Finding the pressure that gives WMoTe4 (Cm) a set lattice parameter a

The task is to set the pressure so that the lattice parameter a of WMoTe4 (Cm) is 13.6727 Å, give or take 0.0200 Å. We use PBE+D3(BJ) calculations in GPAW 26.7.0. The runs are limited to 0, 1, 2, 3 and 4 GPa.

The first result, at 0 GPa, is 13.8269 Å.

The result was too high, so the setting had to change. From physics, pressure usually shortens the lattice parameters. This points to 2 GPa, which gave 13.5346 Å.

Fitting a straight line to the last two runs, we expect the target at about 1.1 GPa. We run at 1 GPa, as close as we can get. The result is 13.6618 Å.

With 1 GPa we get 13.6618 Å, which meets the target. The search is finished after three runs.